Runs with rVV10 in VASP determine at which pressure the lattice parameter b of C5F4 (P2_1/c) comes to 6.0147 Å, within 0.0040 Å. Runs can be made at 0, 0.5, 1 and 1.5 GPa and at no other settings.

The first run, at 0 GPa, gives 6.0234 Å. The current value is too high, and pressure usually shortens the lattice parameters. The search therefore moves to 1 GPa, which yields 5.9709 Å. The target lies between the results at 0 GPa and 1 GPa, so 0.5 GPa is tried next. It gives 6.0122 Å. The result meets the target of 6.0147 Å within tolerance, so the search stops here, after three runs.